Which of 14 crystals that contain tin has a formation energy of -0.5228 eV/atom, within 0.0500 eV/atom? We calculate formation energy for one candidate at a time, at the r2SCAN+D3(BJ) level with VASP 6.6.1.

The table below lists the volume per atom of each candidate, known from earlier calculations.

```
candidate     structure  volume per atom (Å³)
Sn3Se4S2           C2/m                 25.24
ZnSn2O3            Cmm2                 16.95
HfSnCl8             P-1                 26.75
SnBiBr             P3m1                 33.88
GeSnBi4Te8           Cm                 33.46
Ge3Sn              P3m1                 25.52
HfSn4Se10         P-3m1                 26.08
CaHg2SnO5          P3m1                 13.17
ZrTi2Sn2Se10       C2/m                 24.61
SnTeS              P3m1                 27.31
Sn3Se2S4           C2/m                 24.14
ZrSn3S8            C2/m                 23.04
TaPt2SnTe8         P2/m                 27.88
Sn2Se3S              Cm                 25.50
```

Within crystals that contain tin, previous results link a larger volume per atom mostly to a higher formation energy. The next candidate is chosen with this in mind.

For GeSnBi4Te8, the first candidate, the calculated formation energy is -0.2224 eV/atom. A smaller volume per atom is needed, and TaPt2SnTe8 (27.88 Å³) is calculated next, returning -0.2724 eV/atom. Since the value is too high, Sn3Se4S2 is tried next, having a smaller volume per atom of 25.24 Å³. It yields -0.4840 eV/atom. This crystal is the one sought, and the search ends after three runs.